Finding the biaxial strain in the (0001) plane at which GaSe (P6_3/mmc) has the desired band gap

This search concerns GaSe (P6_3/mmc): which biaxial strain in the (0001) plane brings its band gap to 1.0 eV, within 0.1 eV? Each run is a calculation with GLLB-SC in GPAW 26.7.0. The structures used were those relaxed previously with PBE+D3(BJ), a separate method. Runs can be carried out at the following settings only: -1, 0, +1 and +2 %.

A first run is made at 0 %. It gives 1.6 eV. Too high. With one run only, the direction is unclear, and a second run at +1 % is made. It yields 1.3 eV. The last two runs, joined by a straight line, point to about +2.0 %. At +2 %, the nearest setting available, the result is 1.0 eV. The target is 1.0 eV, and this result falls within the tolerance. The search ends after three runs.

The runs described above are tabulated here in chronological order.

| strain (%) | band gap (eV) |
|---|---|
| 0 | 1.6 |
| 1 | 1.3 |
| 2 | 1.0 |